## Searching crystals of space group P-6m2 for a given density

This page records a search among 10 crystals of space group P-6m2 for a density of 3.92 g/cm³ (tolerance 0.08 g/cm³). Each candidate was calculated individually with PET-OMat-S+D3(BJ) as implemented in UPET.

The mean atomic mass is available for all candidates and is tabulated here.

| candidate | mean atomic mass (u) |
|---|---|
| GaInTeSe | 97.78 |
| Cs2V2I3Br3 | 98.81 |
| Ca3Se2S | 51.71 |
| Sr3Se2S | 75.48 |
| Sc5GaN6 | 31.55 |
| Al2TeSe | 65.13 |
| ZnPbTe2 | 131.94 |
| Mg3Se2S | 43.82 |
| Ba3Se2S | 100.33 |
| InTe | 121.21 |

Earlier results for crystals of space group P-6m2 show that those with a higher mean atomic mass mostly have a higher density. This tendency guides the choice of the next candidate. For Mg3Se2S, the first candidate, the calculated density is 3.77 g/cm³. The next candidate is Ca3Se2S, selected for its higher mean atomic mass of 51.71 u, since the previous value was too low. Its result is 3.50 g/cm³. Contrary to the rule of thumb, the result for Ca3Se2S moved away from the target, so the mean atomic mass is evidently not the only factor. The search continues. As the result falls short of the target, the search moves to a higher mean atomic mass. The next candidate, Sr3Se2S (75.48 u), yields 4.30 g/cm³. The last two results define a straight line. It reaches the target at a mean atomic mass of about 64.19 u. Among those left, Al2TeSe is closest, at 65.13 u, and gives 3.93 g/cm³. Since the value is within the tolerance, this crystal is identified as the one sought, and no further candidates need to be examined.